At which biaxial strain in the (001) plane does TaNbAl2S8 (C2) attain an effective electron mass of 0.703 mₑ, within a tolerance of 0.006 mₑ? Calculations with PBEsol in VASP are used to answer this. Calculations are available only at the following settings: -3, -1.5, 0, +1.5 and +3 %.

The first run, at 0 %, gives 0.737 mₑ. This is too high. Since a single run does not show in which direction to move, a second run is made at +3 %, giving 0.690 mₑ. The straight line through the two latest results crosses the target at about +2.2 %. Accordingly, the next run is made at +1.5 %, the closest available setting. It gives 0.721 mₑ. The target of 0.703 mₑ lies between the results for +1.5 % and +3 %, which are neighbouring settings, but neither result is within the tolerance. The closer of the two is +3 %, with 0.690 mₑ. Linear interpolation between the two results places the target at about +2.4 %.